Among 13 crystals of space group R3, a crystal with a band gap of 3.925 eV ± 0.200 eV is sought. Candidates are calculated one by one with PBEsol in SIESTA. The candidates and their mean nearest-neighbour distance, taken from earlier calculations:

```
candidate  mean nearest-neighbour distance (Å)
LuAl2GaO6                               1.9326
Co4Si3Ge                                2.3193
InAu4Sn                                 2.8362
Al4Co3Ni                                2.3750
ZrMn2SnO6                               2.0633
SrSiAs                                  2.6924
Hf2InCuO6                               2.0393
Al5BN6                                  1.7644
Ti2RuBiO6                               2.0171
InSnPS6                                 2.3324
Co3NiSn4                                2.5912
Cd2GeSnO6                               2.0021
InCuSi2O6                               1.8414
```

The selection uses a trend seen in earlier results for crystals of space group R3: a larger mean nearest-neighbour distance mostly comes with a smaller band gap.

Starting with InAu4Sn gives 0.000 eV. The result is too low. LuAl2GaO6, with a smaller mean nearest-neighbour distance of 1.9326 Å, follows and gives 4.009 eV. This meets the target within the tolerance, and the search among the crystals ends here.